Tuning the minimum direct gap of SiO2 (C222_1) by biaxial strain in the (001) plane

I need the biaxial strain in the (001) plane at which SiO2 (C222_1) has a minimum direct gap of 5.500 eV, with a tolerance of 0.006 eV. To find it I ran PBEsol calculations in VASP at several settings. Before these calculations, all structures had been relaxed with PBE. My runs are limited to -2, -1, 0, +1 and +2 %.

Starting point: 0 %, with a result of 5.442 eV. Too low. A single run gives no direction, so I added a run at -2 % and got 5.501 eV. That meets the target within tolerance. I ended the search after two runs. Exactly 5.500 eV would need about -1.97 %, interpolated between the runs.